Candidate by candidate, PET-OMat-S+D3(BJ) calculations in UPET 0.3.1 test 15 crystals of space group Cm for a Young's modulus within 4.00 GPa of 16.21 GPa.

The table below shows the volume per atom of every candidate, taken from earlier calculations.

| candidate | volume per atom (Å³) |
|---|---|
| GaIn4P5 | 24.4 |
| Sb4Te3Se2S | 28.5 |
| Zn4Te3S | 25.9 |
| MnCdTe2 | 32.5 |
| Cs4ZrHfIBr11 | 36.6 |
| Al3In3SbP5 | 24.1 |
| ZrHfSn4Se4S8 | 23.2 |
| Bi4TeSe5 | 29.3 |
| Ga2InSe3 | 26.1 |
| Be2IBr3 | 28.5 |
| YSc2In3N6 | 12.5 |
| Ga3InSbAs3 | 25.7 |
| In3Se2S | 28.3 |
| Al2GaSe2S | 23.5 |
| Y2VAlO7 | 14.2 |

In earlier results for crystals of space group Cm, candidates whose volume per atom is larger mostly have a Young's modulus that is lower. This guides which one the search tries. The search starts with Y2VAlO7. Its Young's modulus is 107.45 GPa. That is too high, so we pick a crystal with a larger volume per atom: ZrHfSn4Se4S8, with 23.2 Å³. It gives 57.34 GPa. A linear estimate from the last two results points to a volume per atom near 30.6 Å³. The closest candidate left is Bi4TeSe5, at 29.3 Å³, which yields 44.21 GPa. Since the value lies above the target, we choose MnCdTe2 for its larger volume per atom, 32.5 Å³. Its result is 27.53 GPa. On a straight line, the target sits at a volume per atom around 34.7 Å³. We pick Cs4ZrHfIBr11, whose volume per atom of 36.6 Å³ comes closest, and obtain 14.18 GPa. With that, the search finds its crystal and ends.